Crystals of space group P-43m: selection by band gap

Target: a band gap of 1.4 eV, within 0.1 eV, among 12 crystals of space group P-43m. Each candidate is calculated separately with PBE+D3(BJ) in SIESTA.

The mean nearest-neighbour distance of each candidate, known from earlier calculations, is listed below.

| candidate | mean nearest-neighbour distance (Å) |
|---|---|
| Al4SbAs3 | 2.506 |
| Ga4AsP3 | 2.390 |
| CaZn3O4 | 2.027 |
| Zn3CdO4 | 2.014 |
| Hg4Te3Se | 2.752 |
| GaIn3As4 | 2.565 |
| MgZn3O4 | 1.982 |
| CdHg3Te4 | 2.808 |
| Cd3HgTe4 | 2.810 |
| Al3BP4 | 2.169 |
| Al4Sb3As | 2.574 |
| AlB3P4 | 2.058 |

For crystals of space group P-43m, earlier results indicate that the band gap is mostly smaller when the mean nearest-neighbour distance is larger. This is used to select candidates.

Run 1: Al4Sb3As, band gap 0.9 eV.

Below target, so the next choice is Ga4AsP3, with a smaller mean nearest-neighbour distance of 2.390 Å. It yields 1.3 eV.

This crystal satisfies the tolerance for the target value 1.4 eV, which ends the search after two runs.